Which of the sheets that contain lead has the wanted effective electron mass

The question is which of 9 sheets that contain lead reaches an effective electron mass of 0.155 mₑ, to within 0.020 mₑ. Each candidate is calculated separately with PBEsol, using GPAW 26.7.0.

Before choosing, we collect what is already known. Earlier calculations provide the minimum direct gap for each candidate:

```
candidate,minimum direct gap (eV)
PbClF,4.1
PbI2,2.8
Pb4TeSeS2,1.1
PbBrF,3.4
PbIBr,3.0
PbS,1.5
CdPbBr4,3.4
PbCl2,3.5
PbBr2,3.1
```

To decide which candidate to try, we use what is known about sheets that contain lead. Earlier results show that those with a larger minimum direct gap mostly have a larger effective electron mass.

Candidate 1 is PbCl2, with a calculated effective electron mass of 0.409 mₑ. The result is above the target. The next choice is a crystal with a smaller minimum direct gap: PbS, at 1.5 eV. It gives 0.143 mₑ. The value is within the tolerance. This crystal is therefore the one sought, and the search ends after two runs.